# Screening crystals of space group Pm-3m that contain fluorine for a given lattice parameter a

We search 11 crystals of space group Pm-3m that contain fluorine for a lattice parameter a of 6.04 Å, within 0.04 Å. Each candidate is calculated in turn with PBE in VASP. The known mean atomic mass of the candidates is as follows.

```
candidate  mean atomic mass (u)
Ba3PbF8                   64.26
RbNa3F4                   28.80
Mg3PbF8                   36.01
Ca3CdF8                   32.05
Ba3CdF8                   56.37
Mg3CdF8                   28.11
CaMg3F8                   22.08
Sr3PbF8                   51.84
Na4Cl3F                   27.16
Ca3PbF8                   39.95
Li4Cl3F                   19.14
```

In earlier results for crystals of space group Pm-3m that contain fluorine, the mean atomic mass and the lattice parameter a mostly rise together. A higher mean atomic mass thus points to a larger lattice parameter a. This guides the choice.

The search begins with CaMg3F8, which gives a lattice parameter a of 5.13 Å.

The result is too low. We turn to a higher mean atomic mass and choose Ba3CdF8 (56.37 u). It yields 6.05 Å.

The crystal matches the target within the tolerance. The search ends.